**A screen of scandium vacancies for a chosen defect formation energy**

The task is to find, among 10 scandium vacancies, a crystal whose defect formation energy is 1.72 eV, within 0.40 eV. Each candidate is calculated in turn with SevenNet-0 as implemented in SevenNet.

For each candidate, the outward shift of the neighbours from earlier calculations is given in the table below.

```
candidate,crystal structure,defect,mean outward shift of neighbours (Å)
ScInS3,P6_3/mmc,"Sc vacancy, cell of 29 atoms",-0.045
Lu3ScS4,Pm-3m,"Sc vacancy, cell of 31 atoms",0.024
ScInCo6N2,P4/mmm,"Sc vacancy, cell of 39 atoms",0.011
ScN,rock salt,"Sc vacancy, cell of 31 atoms",0.127
ScAl3O6,R3,"Sc vacancy, cell of 39 atoms",0.134
Sc3C2F,P-3m1,"Sc vacancy (6-fold site), cell of 23 atoms",0.091
LuScB2O6,R-3,"Sc vacancy, cell of 39 atoms",0.172
Sc5N4,R-3m,"Sc vacancy (site 3 of 3), cell of 35 atoms",0.148
Sc5InN6,P-3m1,"Sc vacancy (site 1 of 3), cell of 35 atoms",0.166
SrSc2O4,Cmcm,"Sc vacancy, cell of 41 atoms",0.182
```

Earlier results for scandium vacancies show that those with a larger outward shift of the neighbours mostly have a higher defect formation energy. This tendency guides the choice among the candidates. We start with the Sc vacancy in SrSc2O4, which gives 11.90 eV. The value exceeds the target, so we turn to a smaller outward shift of the neighbours and calculate the Sc vacancy in ScInCo6N2 (0.011 Å), which yields 1.96 eV. This value agrees with the target of 1.72 eV within the tolerance, so this crystal is the one looked for.